The question here is which pressure gives WS2 (R3m) a band gap of 0.88 eV, within 0.01 eV. I calculated it with PBE+D3(BJ) in VASP. Runs are possible at 0, 0.5, 1 and 1.5 GPa and at no other settings.

First run: 0 GPa, result 0.91 eV. The next run uses 1 GPa and gives 0.84 eV. I chose it because the first run, made at the extreme setting, gave a result that was too high, so only settings on one side were left.

A straight line through the last two runs reaches the target at about 0.43 GPa. The nearest setting available is 0.5 GPa, which gives 0.88 eV. This lies within the tolerance, which ends the search after three runs.